Candidates: 14 crystals of space group Cm that contain oxygen. Wanted: a band gap of 0.6 eV, allowing 0.1 eV. Each is calculated in turn with PBE+D3 in CP2K.

From previous calculations, the formation energy of each candidate is as follows.

| candidate | formation energy (eV/atom) |
|---|---|
| LuAlGaInO6 | −2.411 |
| ZnCdSn2O6 | −1.373 |
| Zn3CdHg2O6 | −0.928 |
| Ca4B3SbO10 | −2.664 |
| Cd4B3SbO10 | −1.689 |
| MgZn2Cd3O6 | −1.417 |
| LuGa3O6 | −2.265 |
| MgZnCdO3 | −1.692 |
| MgCd5O6 | −1.289 |
| MgZn3Cd2O6 | −1.493 |
| Zn4B3SbO10 | −1.755 |
| MgZnO2 | −2.008 |
| AlGa3O6 | −2.161 |
| AlGa2InO6 | −1.965 |

Guide for the search: among crystals of space group Cm that contain oxygen, the formation energy and the band gap have mostly moved in opposite directions in earlier results, a higher formation energy going with a smaller band gap.

First candidate: AlGa3O6, band gap 2.4 eV.

Since the last result is too high, tried MgCd5O6 (a higher formation energy, −1.289 eV/atom) and got 0.2 eV.

From a linear estimate the target should lie at a formation energy of about −1.448 eV/atom. The nearest candidate still untried is MgZn2Cd3O6, at −1.417 eV/atom, which gives 0.3 eV.

The last two results, joined by a straight line, meet the target at a formation energy of about −1.801 eV/atom. Of the remaining crystals, Zn4B3SbO10 (−1.755 eV/atom) is closest. It gives 2.4 eV.

A straight line through the last two results puts the target at a formation energy of about −1.465 eV/atom. Nearest of those left is MgZn3Cd2O6, at −1.493 eV/atom, and it gives 0.6 eV.

This crystal meets the target of 0.6 eV. Search ended after five runs.